## Finding the volume per atom that gives Hg (diamond) a target pressure

Here we search for the volume per atom that brings the pressure of Hg (diamond) to 6 GPa within 2 GPa, using LDA in VASP. Keep in mind that runs are possible only at 24.047, 25.143, 27.626 and 33.48 Å³.

The first run, at 27.626 Å³, gives 11 GPa.

The value so far is too high. Since a smaller volume means a higher pressure, the next run uses 33.48 Å³, which gives 0 GPa.

Here the search ends without a match. The results for 27.626 Å³ and 33.48 Å³ lie on either side of 6 GPa, and both are outside the tolerance. The better of the two is 27.626 Å³, at 11 GPa. Linear interpolation puts the target at about 30.3 Å³.